# The strain normal to the plane of Si5Sn (P3m1) as a function of biaxial strain in the (0001) plane

At what biaxial strain in the (0001) plane does the strain normal to the plane of Si5Sn (P3m1) reach 0.23 % within 0.05 %? Runs with PET-MAD-S 1.6 in UPET 0.3.1 settle this. Calculations are available only at -1, -0.5, +0.5 and +1 %, so the answer must be chosen from these settings.

At -1 %, the starting point, the result is 0.49 %.

It is known that a crystal that is stretched in a plane usually gets thinner across it. The present value is too high, so the search moves to +0.5 % and obtains -0.23 %.

A linear estimate from the last two results puts the target at about -0.46 %, so the run is made at -0.5 %, the closest setting available, and gives 0.24 %.

This meets the target of 0.23 % within the tolerance, and no further runs are needed.

All runs discussed so far are collected in the following table in chronological order.

```
strain (%)	normal strain (%)
-1	0.49
0.5	-0.23
-0.5	0.24
```